This entry records a search over biaxial strain in the (010) plane for Ti3GeO8 (Cmmm). The target is a minimum direct gap of 1.404 eV, within 0.010 eV, and each run is a PBE calculation in VASP. The available runs cover -2.4, -1.2, 0, +1.2 and +2.4 % and nothing in between.

The first run, at 0 %, gives 1.469 eV. Since the result is too high and one point gives no direction, I add a run at -1.2 %. It gives 1.523 eV. From a straight line through the last two runs I expect the target near +1.4 %, so I go to +1.2 %, the closest available. The result is 1.407 eV. That is close enough, so no further runs were needed.